Which of 14 crystals that contain titanium has a density of states near the Fermi level of 0.949 states/eV per atom, within 0.030 states/eV per atom? The density of states near the Fermi level is calculated for one candidate at a time, with PBEsol in VASP.

Earlier calculations give the mean nearest-neighbour distance for every candidate, as shown in the table.

| candidate | structure | mean nearest-neighbour distance (Å) |
|---|---|---|
| Ti2NbCN2 | Imm2 | 2.1135 |
| ZrHfTi2N4 | Pmmm | 2.1819 |
| LaMgTiO4 | I4mm | 1.9215 |
| TiH | P4_2/mmc | 1.8494 |
| ZrTiMoC | P-6m2 | 2.3461 |
| Ti2CuSb3 | P-4m2 | 2.7558 |
| Y2TiAlO6 | P4/mmm | 2.0127 |
| ZrHfTiS6 | P3m1 | 2.4939 |
| Ti6AuIr | Pm-3 | 2.5410 |
| LaTiSO2 | P4/mmm | 2.2189 |
| TiCrCN | R3m | 2.0473 |
| Zr2Ti2CoPt | C2/m | 2.6717 |
| TiO | rock salt | 2.1143 |
| Ti2AlRh | P4/mmm | 2.6864 |

Within crystals that contain titanium, those with a larger mean nearest-neighbour distance have mostly shown a higher density of states near the Fermi level in earlier results, and this guides the search.

1. Calculating LaMgTiO4 first gives a density of states near the Fermi level of 0.251 states/eV per atom.
2. The value falls short of the target, so the next choice is Zr2Ti2CoPt, whose mean nearest-neighbour distance is larger at 2.6717 Å. Its result is 0.952 states/eV per atom.

That matches the target of 0.949 states/eV per atom, so this is the crystal that was sought.